# Identifying a crystal with the target volume per atom among crystals that contain europium

The aim is to find, among 15 crystals that contain europium, a crystal whose volume per atom is within 0.70 Å³ of 13.90 Å³. Each candidate is calculated in turn with PBE+U in VASP 6.6.1.

The mean atomic mass of each candidate is already known:

| candidate | mean atomic mass (u) |
|---|---|
| NaEu4B3N6 (Im-3m) | 53.4 |
| EuFeCo3C (P6/mmm) | 66.1 |
| Eu12Rh6Pb (Im-3) | 139.4 |
| EuNi2Ge3 (I4/mmm) | 81.2 |
| Eu3Ta2MnO9 (P-3m1) | 67.8 |
| EuTmMnC2 (Pnma) | 80.0 |
| Eu2ErRh (Pnma) | 143.5 |
| EuNi3C (Imma) | 68.0 |
| Eu2TbOs (Pnma) | 163.3 |
| EuNiSb (Pnma) | 110.8 |
| Eu2TmGa9Pt2 (Immm) | 106.5 |
| EuHoReB2 (Pnma) | 104.9 |
| Eu6Si5C2 (Pmmn) | 82.8 |
| Eu2Cu2RuP4 (Ibam) | 72.9 |
| EuSi2Sn2 (P4_2mc) | 89.1 |

Among crystals that contain europium, a higher mean atomic mass has mostly gone with a larger volume per atom in earlier results. The choice is guided by this.

1. Eu2TbOs comes first and gives 30.95 Å³.
2. This is too high, so a crystal with a lower mean atomic mass follows: EuTmMnC2 (80.0 u), which gives 16.30 Å³.
3. Linearly, the last two results point to a mean atomic mass of about 66.4 u. Among the remaining candidates, EuFeCo3C (66.1 u) is closest. It gives 12.72 Å³.
4. A linear estimate from the last two results places the target at a mean atomic mass of about 70.7 u. The closest remaining candidate is Eu2Cu2RuP4, at 72.9 u, which gives 18.07 Å³.
5. The straight line through the last two results reaches the target near a mean atomic mass of 67.6 u. The nearest candidate left is Eu3Ta2MnO9 (67.8 u), with 13.66 Å³.

It is thus the crystal sought, identified after five runs.